The question here is at which pressure the lattice parameter c of TiAlIrRu (P4mm) reaches 5.8839 Å, within 0.0030 Å. I answered it with LDA calculations in Quantum ESPRESSO 7.5. I should say that runs are possible at 0, 3, 6 and 9 GPa and at nothing in between.

I started at 0 GPa, which gave 5.9399 Å. The value so far is too high. Since pressure usually shortens the lattice parameters, the next setting belongs on the side that corrects this, so I tried 3 GPa, which gives 5.9211 Å. Going by a straight line through the last two points, the target should be reached near 8.9 GPa. The nearest available setting, 9 GPa, gave 5.8859 Å. That meets the target within the tolerance, so there was no need to go further. In all, the search used three runs.